The elastic constant C44 of 9 crystals that contain zirconium is calculated one by one with PET-OMat-S in UPET 0.3.1 until one comes within 3 GPa of 30 GPa. The table below collects the formation energy of the candidates, as found in earlier calculations.

```
candidate           formation energy (eV/atom)
ZrNbN2 (P-3m1)                          -1.149
ZrSi5SnC5 (P3)                           0.309
ZrHfTi2N4 (P4/mmm)                      -1.754
Zr2CN (P4/mmm)                          -1.417
LiZrSiP (P4/nmm)                        -0.866
Zr2AgC (P6_3/mmc)                       -0.501
ZrCo6Ge5Sn (P-6m2)                      -0.289
ZrGeN2 (P4/mmm)                         -0.568
Zr4Sn2CN (P-3m1)                        -1.008
```

Since earlier results for crystals that contain zirconium show that those with a higher formation energy mostly have a lower elastic constant C44, the formation energy of each candidate offered a guide to where its elastic constant C44 would lie.

1. Starting with ZrHfTi2N4, the calculation gives 110 GPa.
2. The result lies above the target. The next candidate therefore has a higher formation energy: Zr2AgC, at -0.501 eV/atom, which gives 31 GPa.

This matches the target of 30 GPa, so the search stops with this crystal.